The task is to find, among 9 crystals of space group P2, a crystal with an effective electron mass of 0.507 mₑ, within 0.070 mₑ. Each candidate is calculated in turn with r2SCAN in VASP 6.6.1. Here is the band gap of each candidate, as found in earlier calculations.

| candidate | band gap (eV) |
|---|---|
| Y2TaNbO8 | 4.0 |
| Al8As5P3 | 1.7 |
| Si2GeSn3O12 | 3.1 |
| In8As5P3 | 0.4 |
| YTaNbInO8 | 3.9 |
| Ga8As5P3 | 1.4 |
| ScTa2AlO8 | 4.0 |
| Si3SnO8 | 4.7 |
| HfSi2GeO8 | 4.5 |

We let earlier results for crystals of space group P2 guide the choice. In those, the ones with a larger band gap mostly have a larger effective electron mass.

For Ga8As5P3, the first candidate, we obtain 0.080 mₑ. The value falls short, so we look for a larger band gap. Al8As5P3 has 1.7 eV and gives 0.311 mₑ. We need to go up, so we try a larger band gap: YTaNbInO8 at 3.9 eV, which gives 1.813 mₑ. Since the result is above the target, we pick a crystal with a smaller band gap, namely Si2GeSn3O12 (3.1 eV). It gives 0.479 mₑ. This is close enough, so the search ends with this crystal after four runs.